## Controlling the mean nearest-neighbour distance of AgBr (zinc blende) with the share of Br replaced by Cl

We want to find the share of Br replaced by Cl at which the mean nearest-neighbour distance of AgBr (zinc blende) reaches 2.614 Å, within 0.005 Å. To answer this, we run PET-MAD-S 1.6 calculations in UPET 0.3.1. Only the following settings can be computed: 0, 25, 75 and 100 %.

Our starting point is 100 %. There the result is 2.596 Å. Since the first run sat at an extreme setting and gave too low a value, only one direction is left to search. The next run used 25 %. It gave 2.642 Å. If we draw a straight line through the last two results, it meets the target near 71 %. We therefore run at 75 %, the closest available setting, and obtain 2.611 Å. This is within the tolerance, so the search ends here.